Which of 17 crystals of four elements has a mean nearest-neighbour distance of 2.28 Å, within 0.03 Å? We calculate the mean nearest-neighbour distance one candidate at a time with PBE in Quantum ESPRESSO.

Each candidate's mean atomic mass is already available, as shown below.

| candidate | structure | mean atomic mass (u) |
|---|---|---|
| MgCuPI | Pmm2 | 61.4 |
| Sc3In3B2N8 | P3m1 | 38.3 |
| TiCr4CN4 | P3m1 | 32.4 |
| Zr2NbCN2 | Immm | 52.6 |
| Zn2Cd2Te3Se | R3m | 102.2 |
| Al3SbAsP | P3m1 | 51.4 |
| CoNi3Si3Ge | Pm | 49.0 |
| Ti2CrCN2 | P3m1 | 31.3 |
| MgGa2SiO6 | P-6m2 | 28.8 |
| LaAgSO | P3m1 | 73.7 |
| HfTi2NbO8 | Pmmm | 41.3 |
| TiMnZnO4 | Imma | 33.2 |
| Zr2VCN2 | Immm | 45.6 |
| ZrHfTi2O8 | C222 | 41.1 |
| Cd2AuPtPb2 | F222 | 171.9 |
| ZrHfNb2O8 | Pm | 48.6 |
| Zr2HfTiO8 | Cmm2 | 44.7 |

For crystals of four elements, earlier results suggest that the mean nearest-neighbour distance is mostly larger where the mean atomic mass is higher, and the search follows this trend.

The first candidate is LaAgSO, with a mean nearest-neighbour distance of 2.43 Å.

The result is above the target. Next is Zr2NbCN2, with a lower mean atomic mass of 52.6 u, giving 2.26 Å.

That matches the target of 2.28 Å, so this is the crystal sought.